**Tuning the volume per atom of Ti3Co7Mo3 (R3m) by biaxial strain in the (11-20) plane**

Which biaxial strain in the (11-20) plane gives Ti3Co7Mo3 (R3m) a volume per atom of 12.26 Å³, to within 0.02 Å³? Calculations with PET-OMAD-S in UPET are used to find out. Consider only -1.5, -0.75, 0, +0.75 and +1.5 %, since runs at any other setting are not possible here.

The first run, at +1.5 %, gives 12.50 Å³.

With the value too high, the next setting is chosen on the side indicated by the fact that stretching a crystal usually gives it more volume. This is 0 %, and the result is 12.27 Å³. Since this agrees with the target 12.26 Å³ within the tolerance, the search stops here.